A crystal with a formation energy of -0.32 eV/atom, to within 0.08 eV/atom, is to be found among 12 crystals of four elements. Each candidate is calculated in turn with PBEsol in VASP.

Values of the volume per atom from earlier calculations are given below for all candidates.

```
candidate,volume per atom (Å³)
Na3Sc2InS6 (C2/m),20.08
ZnGa2GeO6 (I4/m),10.86
ZrVTe3S5 (P1),22.06
TiMnCr2O6 (R3),9.93
Ti2TaIrO8 (Pmmm),10.82
ScV2AgO6 (P4/mmm),10.37
GaIn2Sb2As (C2),24.56
InAgTeS (I2_12_12_1),28.04
BeAg2SiS4 (C2),18.80
Mn2CuSe2S (P3m1),16.49
Sc2AlGa2N5 (R-3m),9.92
Ti2NbVSi8 (C222),13.59
```

For crystals of four elements, earlier results indicate that the volume per atom and the formation energy mostly rise together. Candidates were therefore chosen on this basis.

The calculation for the first candidate, Ti2TaIrO8, yields -2.49 eV/atom. The last value lies below the target. Moving to a larger volume per atom, InAgTeS (28.04 Å³) is calculated, and -0.30 eV/atom is obtained. The target of -0.32 eV/atom is matched within the tolerance by this crystal, and the search was closed after two runs.